### Search over biaxial strain in the (0001) plane for a target mean nearest-neighbour distance of AlGa4P4N (R3m)

Runs with HSE06 in the unnamed plane-wave code were carried out on AlGa4P4N (R3m) to find the biaxial strain in the (0001) plane that gives a mean nearest-neighbour distance of 2.1867 Å, within 0.0020 Å. For this question, results can be obtained at -4.5, -3, -1.5 and 0 % only.

A first run was made at 0 %, giving 2.2316 Å.

It is known that stretching a crystal usually moves its atoms apart. As the current value is too high, −1.5 % is chosen for the next run, and a value of 2.2156 Å is obtained.

The linear estimate based on the last two runs is about −4.2 %. Since −4.5 % is the nearest available setting, it was chosen, giving 2.1861 Å.

The result lies within the tolerance of the target, and no further runs are made. In total, three runs were required.